At which strain along [110] under uniaxial stress does the uniaxial stress of LiZnAs (half-Heusler) reach 2.07 GPa, within 0.20 GPa? This is answered by calculations with WC in GPAW. Calculations are available only at the following settings: -2, -1, +1 and +2 %.

At -1 %, the starting point, the result is -1.10 GPa. Result so far: too low. Physical basis for the next step: more stretching needs more tensile stress. Next setting: +1 %, giving 1.07 GPa.

The last two results, joined by a straight line, meet the target at about +1.9 %. At +2 %, the available setting closest to this, the result is 2.04 GPa. The target is reached within the tolerance after three runs, and the search ends here.